Task: tune the share of Si replaced by Sn until Si (diamond) has a volume per atom of 35.707 Å³, within 0.800 Å³. All runs are r2SCAN in the unnamed code. The available settings are limited to 0, 37.5, 62.5, 75 and 100 %, and the answer must be sought among these.

We started at 75 % and got 31.091 Å³. Below target. A second run at 62.5 % should show the direction. It gives 29.116 Å³. Wrong way. A run at 100 %, on the opposite side, gives 35.392 Å³. This falls within the tolerance of the target, and the search ends after three runs.